For WMoN2 (P3m1), the aim is a density of 13.026 g/cm³, within 0.010 g/cm³. The question is what pressure gets there, and PBEsol calculations in Quantum ESPRESSO 7.5 answer it. Runs are possible at 0, 2, 4 and 6 GPa, and at no other settings.

At 0 GPa, the starting point, the result is 12.893 g/cm³.

The result so far is too low, and physics points the way: pressure raises the density. Moving accordingly to 4 GPa gives 13.023 g/cm³. That is within the tolerance, so the search ends after two runs.